Screening of crystals of three elements by mean nearest-neighbour distance

The mean nearest-neighbour distance was to come to 1.1330 Å, within 0.0500 Å, for one of 12 crystals of three elements. The candidates were calculated singly with rVV10 in the unnamed plane-wave code.

Each candidate's mean atomic mass, known beforehand, is given in the table below.

| candidate | mean atomic mass (u) |
|---|---|
| In2Ge2O5 (P-3m1) | 50.5 |
| Si2GeC3 (P3m1) | 27.5 |
| NbSnS4 (P-6m2) | 56.6 |
| Pb2Sb2O5 (P-3m1) | 82.0 |
| InB3N4 (P-6m2) | 25.4 |
| H9C11O (P-1) | 7.5 |
| Ga2SeS2 (P-3m1) | 56.5 |
| Bi2SeO5 (Aem2) | 72.1 |
| WMoSe4 (P-3m1) | 99.3 |
| HfTiTe6 (Pm) | 124.0 |
| Bi2Se2S (R-3m) | 121.6 |
| TiNb3O8 (P2/m) | 37.9 |

Earlier results for crystals of three elements showed that those with a higher mean atomic mass mostly had a larger mean nearest-neighbour distance. This guided the choice of candidates.

The first candidate was Pb2Sb2O5, with a mean nearest-neighbour distance of 2.4437 Å.

Since the value exceeded the target, InB3N4, with its lower mean atomic mass of 25.4 u, was taken next, giving 1.7156 Å.

Too high, so the search moved to a lower mean atomic mass, choosing H9C11O at 7.5 u. It gave 1.1478 Å.

Its result matched 1.1330 Å within the tolerance, which made it the crystal looked for.